Finding the thickness of a film with (010) faces that gives GaIn3P4 (Cm) a chosen ionisation energy

I wanted to know at which thickness of a film with (010) faces the ionisation energy of GaIn3P4 (Cm) reaches 6.047 eV, within 0.020 eV. I answered this with calculations using HSE06@PBE in GPAW. The structures used here were relaxed beforehand with r2SCAN. Only the settings 4.1, 6.1, 8.1 and 10.2 Å are open to calculation here.

I started at 10.2 Å, which gives 5.695 eV. My first run used a setting at one end of the range, and its value came out too low. That leaves only the settings on one side, so I ran 6.1 Å next. It gives 5.911 eV. That was the right direction, but not far enough. The next run, at 4.1 Å, gives 6.053 eV. This is within the tolerance, so I ended the search here.